On the biaxial strain in the (001) plane required for a given mean nearest-neighbour distance of MnCu2SnS4 (I-42m)

I searched for the biaxial strain in the (001) plane that gives MnCu2SnS4 (I-42m) a mean nearest-neighbour distance of 2.350 Å, accepting a deviation of 0.001 Å. All runs used MACE-MPA-0 with MACE 0.3.16. Calculations can only be run at the following settings: -0.75, 0, +0.75 and +1.5 %.

At 0 %, the calculation gives 2.347 Å.

Because stretching a crystal usually moves its atoms apart, and the current value is too low, the appropriate next step is +1.5 %. The run there gives 2.357 Å.

Linearly, the target would be reached at about +0.45 %. The nearest setting available is +0.75 %, and it yields 2.352 Å.

The search ends without a suitable setting. The target of 2.350 Å lies between the results for 0 % and +0.75 %, which are neighbouring settings, but neither result falls within the tolerance. The closer of the two is +0.75 %, with 2.352 Å. A linear interpolation between the two results reaches the target at roughly +0.45 %.